Target elastic constant C44: a search among crystals of space group R-3c

This workflow searches 12 crystals of space group R-3c for an elastic constant C44 of 17 GPa, accepting results within 3 GPa. Each candidate is calculated in turn with SevenNet-l3i5 in SevenNet 0.13.0. Earlier calculations give the following values of volume per atom for the candidates.

\begin{tabular}{lr}
\hline
candidate & volume per atom (Å³) \\
\hline
AlInO3 & 10.261 \\
Ga2O3 & 10.066 \\
In2O3 & 13.274 \\
CuAu2Sn3 & 22.427 \\
Sr3LiTaO6 & 14.533 \\
Al2O3 & 8.751 \\
Ni2CuSn3 & 17.894 \\
LiTaO3 & 10.990 \\
LiNbO3 & 11.147 \\
ScInSe3 & 26.605 \\
Sr3LiSbO6 & 14.553 \\
GaInSe3 & 25.112 \\
\hline
\end{tabular}

The search draws on a trend seen in earlier results for crystals of space group R-3c, where a larger volume per atom mostly comes with a lower elastic constant C44.

The first candidate is Sr3LiSbO6, with a calculated elastic constant C44 of 40 GPa.

Since the value is too high, Ni2CuSn3 is tried next because of its larger volume per atom of 17.894 Å³. Its result is 47 GPa.

The result for Ni2CuSn3 moved away from the target, contrary to the rule of thumb, so the volume per atom does not determine the outcome on its own. The search continues. As the value exceeds the target, a crystal with a larger volume per atom is chosen next. This is GaInSe3, at 25.112 Å³, and the result is 3 GPa.

A linear estimate from the last two results suggests a volume per atom of roughly 22.815 Å³. The nearest remaining candidate is CuAu2Sn3, at 22.427 Å³, which yields 19 GPa.

This is the crystal the search was looking for, so it ends here.